## Using the biaxial strain in the (0001) plane to bring the in-plane stress of ZnSiN2 (P3m1) to a chosen value

We wanted to find the biaxial strain in the (0001) plane at which ZnSiN2 (P3m1) had an in-plane stress of −4.3 GPa, give or take 0.8 GPa. For that we ran PBEsol in VASP. Only the settings -2, -1, +1 and +2 % are admissible for the calculations.

Our first try was at +2 %, which came out at 7.5 GPa.

At this point the value was too high. We knew that more stretching needs more tensile stress, so we moved to −1 %, which gave −4.2 GPa.

This result was close enough to the target of −4.3 GPa, and the search ended after two runs.